**Target maximum atomic spin moment for BaV2PbSe6 (P-6m2): search over pressure**

For BaV2PbSe6 (P-6m2), we look for the pressure at which the maximum atomic spin moment equals 0.83 μB to within 0.02 μB. Each run uses PBEsol in SIESTA. Before these calculations, all structures were relaxed with a different method, PBE. The setting can take the values 0, 2, 4 and 6 GPa, and runs at intermediate settings are not possible.

Starting from 6 GPa, the calculation returns 0.65 μB. Run one was made at the edge of the available settings. Its value was too low, which leaves settings on one side only. Setting 2 GPa comes next and gives 1.00 μB. The straight line through the last two results meets the target at roughly 3.9 GPa. Running at the nearest setting, 4 GPa, gives 0.84 μB. With this, the target is met and the search is complete.

Every run described above appears in the following table, in order of execution.

<table>
<tr><th>pressure (GPa)</th><th>max. spin moment of an atom (μB)</th></tr>
<tr><td>6</td><td>0.65</td></tr>
<tr><td>2</td><td>1.00</td></tr>
<tr><td>4</td><td>0.84</td></tr>
</table>